At which thickness of a film with (100) faces does the mean nearest-neighbour distance of CdCu2GeSe4 (I-42m) come to 2.367 Å, to within 0.002 Å? Calculations with PET-MAD-S 1.6 in UPET 0.3.1 are used to find out. Only the settings 5.7, 8.6, 11.5 and 14.3 Å can be run.

The first run, at 8.6 Å, gives 2.355 Å.

This is below the target. Since one run does not show which direction to take, a second run is made at 14.3 Å. It gives 2.381 Å.

The target is bracketed by 8.6 Å and 14.3 Å. A run at 11.5 Å, which lies between the two, gives 2.368 Å.

This meets the target of 2.367 Å within the tolerance, and the search stops here.

For reference, the runs are tabulated below in the order in which they were carried out.

```
thickness (Å)  mean nearest-neighbour distance (Å)
8.6                                          2.355
14.3                                         2.381
11.5                                         2.368
```